The aim is to find the biaxial strain in the (001) plane at which Mg3TeC (Pm-3m) has a mean nearest-neighbour distance of 2.387 Å, within 0.002 Å. Each run is a PBEsol calculation in VASP. No settings other than -1.6, -0.8, 0, +0.8 and +1.6 % can be run.

Run 1, at 0 %: 2.415 Å. Stretching a crystal usually moves its atoms apart. With the value too high, -0.8 % is the next setting, and it yields 2.401 Å. From the last two runs, a linear estimate gives roughly -1.60 %. The closest setting that can be used is -1.6 %. It yields 2.388 Å. That meets the target of 2.387 Å. Search complete.